Work function of InN (rock salt) as a function of thickness of a film with (110) faces

The target is a work function of 4.606 eV for InN (rock salt), to within 0.009 eV. The setting varied is thickness of a film with (110) faces, and each run uses PBEsol in Quantum ESPRESSO. Of all possible settings, only 4.9, 6.6, 8.2 and 9.8 Å are covered by calculations.

Starting at 9.8 Å yields 4.494 eV. Too low a value at the very first setting, which lies at one end of the range, leaves settings on one side only. Of these, 6.6 Å is tried next and gives 4.601 eV. With 4.601 eV at 6.6 Å, the 4.606 eV target is reached after two runs.